Change in volume per atom of HfSn2S6 (C2/m) as a function of pressure

Calculations with rev-vdW-DF2 in CP2K were used to find the pressure that brings the change in volume per atom of HfSn2S6 (C2/m) to -9.2 % within 0.4 %. Calculations are available only at 1.5, 3, 4.5 and 6 GPa.

At 6 GPa, the first calculation yields -11.2 %. An end setting was used first and its value is too low. Only one side is left to search, and 3 GPa comes next, with -6.9 %. From a straight line through the previous two runs, the target is expected at about 4.6 GPa. The next run was therefore made at 4.5 GPa and gives -9.3 %. The deviation from the target of -9.2 % is within the tolerance, and the search ends after three runs.

All runs are summarized in the table below, in the sequence in which they were carried out.

\begin{tabular}{lr}
\hline
pressure (GPa) & change in volume (\%) \\
\hline
6 & -11.2 \\
3 & -6.9 \\
4.5 & -9.3 \\
\hline
\end{tabular}